I want to find, among 9 crystals of space group R-3m, one with a formation energy of -0.288 eV/atom, within 0.070 eV/atom. I compute the candidates one after another with PBE in VASP.

For each candidate the mean nearest-neighbour distance is available from earlier calculations and is listed here.

\begin{tabular}{lr}
\hline
candidate & mean nearest-neighbour distance (Å) \\
\hline
BePbS2 & 2.553 \\
Al2PCl & 2.622 \\
Sc4Al2CuIr & 2.862 \\
TiNb3N4 & 2.180 \\
Sn2Pb3Se3S2 & 3.015 \\
Li2NbCr3O8 & 1.998 \\
ScCuF4 & 2.151 \\
Ba2NCl & 2.957 \\
Sc2Al2InN5 & 2.166 \\
\hline
\end{tabular}

Earlier results for crystals of space group R-3m show that those with a larger mean nearest-neighbour distance mostly have a higher formation energy. I use this to guide the choice of the next candidate.

For the first candidate, Sc2Al2InN5, the result is -1.099 eV/atom. The last value is too low. I continue with BePbS2, whose mean nearest-neighbour distance of 2.553 Å is larger, and get -0.353 eV/atom. The result is close enough to -0.288 eV/atom, so this crystal is my answer.